We search for the biaxial strain in the (001) plane at which the minimum direct gap of GeSnO2 (P4/nmm) reaches 2.733 eV within 0.006 eV, computing each run with HSE06@PBE in GPAW 26.7.0. Before these calculations, we relax the crystal structures with rev-vdW-DF2. The setup permits runs at -1.5, -0.75, 0, +0.75 and +1.5 %. No intermediate or further settings enter the calculation.

At 0 %, the first calculation yields 2.668 eV. Too low. A single run gives no direction, so we add a run at +0.75 %, which yields 2.638 eV.

From a linear estimate through the last two points, the target lies at about -1.62 %. At the nearest setting, -1.5 %, we find 2.735 eV. With this result inside the tolerance around the target of 2.733 eV, the search concludes after three runs.

The table below lists all runs described above, in the order in which we make them.

```
strain (%)  minimum direct gap (eV)
0                             2.668
0.75                          2.638
-1.5                          2.735
```